A worked search: density of states near the Fermi level across films with (100) faces

The task is to find which of 13 films with (100) faces has a density of states near the Fermi level of 0.674 states/eV per atom, within 0.030 states/eV per atom. We shall calculate the density of states near the Fermi level with PBE in Quantum ESPRESSO 7.5, taking one candidate after another.

Earlier calculations give the mean nearest-neighbour distance for every candidate, as shown here.

```
candidate,crystal structure,film,mean nearest-neighbour distance (Å)
NiPdSi2(100),Pmn2_1,5.1 Å,2.301
SrPd2As2(100),I4/mmm,8.9 Å,2.642
NiGe(100),Pnma,8.1 Å,2.379
CoRuSi2(100),P2_1,9.2 Å,2.316
CoAuGe2(100),Pmn2_1,7.3 Å,2.384
Ta4NiRu(100),I422,12.5 Å,2.586
CaNi2As2(100),I4/mmm,6.2 Å,2.453
La2Sb(100),I4/mmm,4.7 Å,3.228
Pd2SiGe(100),Pmn2_1,7.0 Å,2.432
InNi2Sb(100),Pmn2_1,5.7 Å,2.542
Al4CuRu(100),I422,9.0 Å,2.522
NiIrGe2(100),Pmn2_1,5.4 Å,2.405
CoAuSi2(100),Pmn2_1,5.3 Å,2.279
```

In earlier results for films with (100) faces, the mean nearest-neighbour distance and the density of states near the Fermi level mostly rise together, with a larger mean nearest-neighbour distance going with a higher density of states near the Fermi level. This tells us which candidate to pick.

Our first calculation is for CaNi2As2(100), and it gives 0.575 states/eV per atom.

The result is below the target, so the next candidate should have a larger mean nearest-neighbour distance. We choose Al4CuRu(100), with 2.522 Å, and get 0.568 states/eV per atom.

Against the rule of thumb, Al4CuRu(100) takes us further from the target. This shows that mean nearest-neighbour distance is not the only thing that matters, but we continue. We are below the target, so we go to Ta4NiRu(100), whose mean nearest-neighbour distance is larger at 2.586 Å. This gives 1.054 states/eV per atom.

The last two results define a straight line that reaches the target at a mean nearest-neighbour distance of about 2.536 Å. InNi2Sb(100), with 2.542 Å, is the closest of the remaining crystals, and it gives 0.680 states/eV per atom.

This is within the tolerance, so this crystal is the one we were looking for.